The aim here is to find the biaxial strain in the (10-10) plane at which the volume per atom of ZnHgTeSe (R3m) reaches 27.46 Å³, within 0.04 Å³. The calculations use Stillinger-Weber in LAMMPS. Calculations were possible only at -3, -2, -1 and 0 %.

We start at 0 %, which gives 27.69 Å³.

The value so far is too high. Since stretching a crystal usually gives it more volume, the next setting should lie on the side that corrects this, so we try −1 %, which gives 27.45 Å³. That is close enough to the target of 27.46 Å³, and the search stops after two runs.